Calculations with LDA in VASP 6.6.1 are run on one candidate at a time to find which of 10 crystals that contain tin has an effective electron mass of 1.0 mₑ, within 0.1 mₑ. The geometries used were relaxed with PBE in advance. The table sets out the band gap of every candidate, as known from earlier calculations.

\begin{tabular}{lr}
\hline
candidate & band gap (eV) \\
\hline
ZrHfSn2O8 (Cmm2) & 2.356 \\
Sn3Se2O4 (C2) & 0.565 \\
Ge4SnTe4S (Cm) & 0.365 \\
BaSrTiSnO6 (Pmmm) & 2.367 \\
TiSnPb2O6 (R3m) & 2.428 \\
ZrTiSn2O6 (Pmm2) & 1.497 \\
Ge2SnN4 (Cc) & 0.611 \\
Si2SnO6 (C222) & 3.002 \\
SrCaSn2O6 (P4/mmm) & 1.123 \\
ZrHfSn2O8 (Pmmm) & 1.659 \\
\hline
\end{tabular}

For crystals that contain tin, earlier data link a larger band gap to a larger effective electron mass in most cases, and this steers the selection. The search starts with ZrHfSn2O8 (Pmmm), which gives 0.3 mₑ. Below target. Next is TiSnPb2O6, whose band gap is larger, at 2.428 eV. It returns 0.9 mₑ. This crystal is the one sought, and the search ends.